The goal is a shear modulus of 106.0 GPa, within 3.0 GPa. The candidates are 12 crystals of four elements. We calculate them one after the other with SevenNet-0, using SevenNet 0.13.0.

Earlier calculations give the volume per atom of each candidate. The table lists them.

| candidate | volume per atom (Å³) |
|---|---|
| Zn2Cd2SeS3 (R3m) | 24.00 |
| Ag2Au2TeSe (Amm2) | 25.15 |
| Cd2SeSO8 (Amm2) | 14.56 |
| InCuAgRh (Pmmm) | 16.22 |
| Y2TaAs3O (Immm) | 21.69 |
| BaYbMg4Bi4 (C2/m) | 33.00 |
| ZrHfGe2O8 (I-4) | 10.68 |
| Ca3Cu2HgO6 (P2/m) | 13.10 |
| K2TaVS6 (P4/mmm) | 21.76 |
| Ti4WCN4 (Imm2) | 9.79 |
| ZrHfTi2Si8 (Cm) | 15.63 |
| Th4Se3SO4 (I4mm) | 19.04 |

Which candidate comes next? For crystals of four elements, earlier results help. A larger volume per atom there mostly means a lower shear modulus.

For BaYbMg4Bi4, the first candidate, the shear modulus is 11.0 GPa. Too low. We move to a smaller volume per atom and choose ZrHfGe2O8, whose volume per atom is 10.68 Å³. The result is 79.6 GPa. This falls short. We try Ti4WCN4, with a smaller volume per atom of 9.79 Å³. It gives 105.6 GPa. So this crystal is the one we wanted. We stop.